Search among crystals that contain arsenic for a crystal with a specified minimum direct gap

To identify a crystal with a minimum direct gap of 2.58 eV (tolerance 0.09 eV) among 11 crystals that contain arsenic, TPSS calculations were run in VASP 6.6.1 for one candidate at a time. The geometries used here were taken from earlier relaxations with PBEsol. The mean atomic mass was already known for every candidate and is listed below.

```
candidate     structure  mean atomic mass (u)
KNaMg2As2          P4mm                 43.42
Al3AsP2            P3m1                 36.30
Al2SbAs             R3m                 62.66
LaAs3O8              Cm                 40.97
GaIn2AsP2          Imm2                 72.71
Ba10As5Br4Cl       R-3m                105.15
Al2InSb2As        I-4m2                 81.20
Al3BiAsP           Imm2                 65.97
Ga5SbAs2P2        I-4m2                 68.22
BAsO4               I-4                 24.95
In2AsP            P-4m2                 83.88
```

Earlier results for crystals that contain arsenic showed that those with a higher mean atomic mass mostly had a smaller minimum direct gap. This guided the choice of candidates. For BAsO4, the first crystal calculated, the result was 4.94 eV. The value was above the target. A crystal with a higher mean atomic mass, Al3BiAsP at 65.97 u, was calculated next and yielded 0.83 eV. A linear estimate from the two most recent results put the target near a mean atomic mass of 48.50 u. The closest remaining candidate was KNaMg2As2, with 43.42 u, which yielded 1.21 eV. Since the value fell short of the target, the next candidate had a lower mean atomic mass. This was Al3AsP2 (36.30 u), which gave 2.58 eV. This crystal met the requirement, and the search ended after four runs.